Which of 11 crystals of space group R3m has a maximum zone-centre phonon frequency without LO shift of 144 cm⁻¹, within 20 cm⁻¹? To find out, the maximum zone-centre phonon frequency without LO shift is calculated with PET-OMat-S in UPET 0.3.1 for one candidate at a time.

For every candidate the mean atomic mass is known in advance. The values are given below.

| candidate | mean atomic mass (u) |
|---|---|
| CoNi2Pd2 | 78 |
| Co2NiIrSi8 | 49 |
| AlIn4Sb2P3 | 82 |
| Cs2Ba3Sr3 | 118 |
| Cd5Hg3Se4S4 | 100 |
| Be2Cd5S7 | 57 |
| ZrMoSiC | 57 |
| HgPb4Te4Se | 162 |
| Al3In4As4P3 | 67 |
| CdHg6Te4Se3 | 147 |
| Mg5Se2S3 | 38 |

Previous results for crystals of space group R3m indicate that a higher mean atomic mass mostly comes with a lower maximum zone-centre phonon frequency without LO shift. Candidates are chosen with this in mind.

We begin with Be2Cd5S7, which gives 613 cm⁻¹. This is too high, so a crystal with a higher mean atomic mass comes next: HgPb4Te4Se, with 162 u. It gives 123 cm⁻¹. Drawing a straight line through the last two points, one expects the target at a mean atomic mass of roughly 158 u. The nearest remaining crystal is CdHg6Te4Se3, with 147 u, which yields 157 cm⁻¹. The crystal sought is therefore this one, found within the tolerance of the target after three runs.